Here the task is to tune the strain along [11-20] under uniaxial stress until the volume per atom of MgZn2CdS4 (P3m1) is 21.90 Å³, within 0.01 Å³. The runs are done with PBE+D3(BJ) in SIESTA. The available runs cover -1.5, -0.75, 0, +0.75 and +1.5 %, and no other settings.

The calculation at +1.5 % comes out at 22.06 Å³.

We move to 0 %, since the value so far is too high and stretching a crystal usually gives it more volume. This run gives 21.96 Å³.

A straight line through the last two runs reaches the target at about -0.90 %. The nearest available setting is -0.75 %, which gives 21.90 Å³.

This is within the tolerance, so the search ends here.